The ionisation energy of Sr2SnO4 (Cmce) is to be brought to 4.658 eV, within 0.040 eV, by choosing the thickness of a film with (110) faces. Each run is an r2SCAN+D3(BJ) calculation in the unnamed plane-wave code. Calculations can only be run at the following settings: 5.2, 7.8, 10.4 and 13 Å.

The first run, at 10.4 Å, gives 5.314 eV. This is too high, and one run does not show which way to go, so a second run is made at 13 Å. It gives 5.466 eV. Since the last step went the wrong way, 5.2 Å, on the opposite side, is tried next, giving 4.635 eV. That lies within the tolerance, and the search is complete after three runs.